Calculations with GFN1-xTB, done in tblite, are used to find the biaxial strain in the (0001) plane at which the volume per atom of Al2In2AsP3 (R3m) comes to 23.0 Å³, within a tolerance of 0.1 Å³. For reference, the available settings are -3.6, -2.4, -1.2 and 0 %, and no others.

We begin at 0 %, which gives 23.7 Å³.

So far the result is too high, and stretching a crystal usually gives it more volume. The search therefore continues with -1.2 %, and the value becomes 23.4 Å³.

A linear estimate based on the two most recent runs points to about -2.8 %. Running at the nearest setting, -2.4 %, gives 23.0 Å³.

The value is now close enough to 23.0 Å³, and the search ends after three runs.